# Screening films with (010) faces by density of states near the Fermi level

Goal: among 13 films with (010) faces, one with a density of states near the Fermi level of 0.345 states/eV per atom, within 0.010 states/eV per atom. Candidates run one by one with PBEsol in Quantum ESPRESSO.

Earlier calculations give the mean nearest-neighbour distance of each candidate:

| candidate | crystal structure | film | mean nearest-neighbour distance (Å) |
|---|---|---|---|
| Hf2W2N5(010) | C2/m | 8.5 Å | 2.0561 |
| ZrTiN2(010) | C2/m | 9.3 Å | 2.0767 |
| TaNb2N3(010) | Amm2 | 7.3 Å | 2.1301 |
| TiPdSi2(010) | Pmn2_1 | 17.2 Å | 2.5027 |
| Ta3NbC4(010) | C2/m | 7.9 Å | 2.1375 |
| TiTaSi4(010) | Amm2 | 7.1 Å | 2.4669 |
| SrScSi2Sn2(010) | Amm2 | 6.4 Å | 2.8303 |
| BaAl2In2(010) | Imm2 | 9.5 Å | 2.9148 |
| Cu2PdSn(010) | P2_1/m | 4.4 Å | 2.5872 |
| NiCu2Pt(010) | C2/m | 3.9 Å | 2.4614 |
| PdPtGe2(010) | Pmc2_1 | 18.5 Å | 2.4696 |
| ZrHfSi2(010) | Pmc2_1 | 10.5 Å | 2.5522 |
| AuSe(010) | C2/m | 5.6 Å | 2.4622 |

The choice is guided by earlier results for films with (010) faces: where the mean nearest-neighbour distance is larger, the density of states near the Fermi level is mostly higher.

Start with NiCu2Pt(010). Its density of states near the Fermi level is 1.495 states/eV per atom. To bring the result down, Hf2W2N5(010) was tried, having a smaller mean nearest-neighbour distance of 2.0561 Å. It gives 0.258 states/eV per atom. By a straight line through the last two points, the target lies near 2.0846 Å in mean nearest-neighbour distance. ZrTiN2(010) (2.0767 Å) is nearest and gives 0.341 states/eV per atom. This is the crystal sought, found after three runs.